The mean nearest-neighbour distance of Si5Sn3 (Cmm2) as a function of the strain along [100] under uniaxial stress

We want to find the strain along [100] under uniaxial stress at which the mean nearest-neighbour distance of Si5Sn3 (Cmm2) reaches 2.4775 Å, within 0.0006 Å. To answer this, we run GFN1-xTB calculations in tblite. Calculations can be run only at the settings -2, -1, 0, +1 and +2 %.

We start with +1 % and obtain 2.4749 Å. We know that stretching a crystal usually moves its atoms apart. With the current value too low, this points to +2 % as the next setting, and the run there gives 2.4775 Å. This value is close enough to the target, so the search is finished.